Using Quantum ESPRESSO 7.5 with PBE, 9 crystals that contain arsenic are screened one at a time for an electronic permittivity of 3.767, within 0.300. For each candidate, the band gap is already known from earlier calculations:

```
candidate   structure  band gap (eV)
AsH4F          P6_3mc          4.932
Al2AsP         Pmc2_1          1.662
Al3GaAs2P2       Pmm2          1.266
NaAsF6            R-3          4.849
Al4AsP3         P-43m          1.308
YAsO4        I4_1/amd          3.630
Al2B3As5           C2          0.992
LiBeAs         P4/nmm          0.999
Al2Ga2AsP3       Amm2          1.403
```

As earlier results for crystals that contain arsenic show, a larger band gap usually means a lower electronic permittivity. Candidates are chosen with this in mind.

Run 1: Al2AsP, with 8.867. With the result too high, the search moves to YAsO4, whose band gap is 3.630 eV, a larger value. It yields 3.606. This is the crystal the search was looking for, so it ends here.